For AlGaIn4As6 (Cm), the biaxial strain in the (001) plane is varied until the mean nearest-neighbour distance comes to 2.5472 Å within 0.0020 Å. Runs use VASP 6.6.1 with r2SCAN. Runs are possible only at -1.6, -0.8, 0, +0.8 and +1.6 %.

A first run at 0 % yields 2.5577 Å. It is known that stretching a crystal usually moves its atoms apart. As the value so far is too high, -1.6 % is chosen next and yields 2.5359 Å. The last two runs give a linear estimate of about -0.77 %, so the next run is at -0.8 %, the nearest available setting. It gives 2.5470 Å. The result lies within the tolerance of the target, and the search stops after three runs.